The task was to find the biaxial strain in the (0001) plane that brought the strain normal to the plane of ZrN (NiAs type) to 2.0 %, within 0.2 %. Each run was a PET-OMAD-S calculation done in UPET. We restricted ourselves to -3, -1.5, +1.5 and +3 %, because no calculations could be carried out at any other setting.

The first run, at +3 %, gave −1.1 %. We were too low at this stage. Since a crystal that is stretched in a plane usually gets thinner across it, we moved to +1.5 %, on the side that should correct this. That run gave −0.6 %. We had moved the right way but not far enough. The next run, further on at −1.5 %, gave 0.8 %. A straight line through the last two runs reached the target at about −4.1 %. The nearest setting available was −3 %, which gave 1.9 %. This met the target of 2.0 % within the tolerance, so we stopped.